The biaxial strain in the (0001) plane at which the band gap of MgZnSe2 (P3m1) reaches 1.488 eV, within 0.010 eV, is sought here by calculations with LDA in GPAW 26.7.0. Prior to these calculations, the structures were relaxed with PBEsol. The settings considered here are restricted to -1, 0, +1 and +2 %.

At 0 %, a value of 1.456 eV is obtained.

This value is too low, and a single run does not show in which direction to proceed, so a second run is made at +2 %. It gives 1.258 eV.

The change moved the value away from the target. A run on the opposite side, at −1 %, yields 1.485 eV.

The result is therefore sufficiently close to the target of 1.488 eV, and no further runs were needed.